Which of 12 crystals of space group Cmmm reaches a mean nearest-neighbour distance of 2.07 Å, within 0.03 Å? MACE-MPA-0 calculations in MACE 0.3.16 test one candidate at a time.

Known mean atomic mass of the candidates:

| candidate | mean atomic mass (u) |
|---|---|
| Sr3ZrTi2O9 | 39.59 |
| TaW | 182.39 |
| BaPt3O6 | 81.86 |
| HfTiO4 | 48.39 |
| ZrHfN | 94.57 |
| TaNb3C4 | 63.46 |
| MgPdF4 | 34.45 |
| TiW2 | 138.52 |
| Zr3HfN4 | 63.52 |
| CuIr | 127.88 |
| NaSrSn2O6 | 44.40 |
| SiGeO4 | 27.45 |

For crystals of space group Cmmm, earlier results suggest that the mean nearest-neighbour distance is mostly larger where the mean atomic mass is higher, so the choice follows the mean atomic mass.

First candidate: TiW2, with a mean nearest-neighbour distance of 2.72 Å.

To come down, the next choice is MgPdF4, whose mean atomic mass of 34.45 u is lower. It gives 2.06 Å.

This is the crystal that was wanted, and the search ends.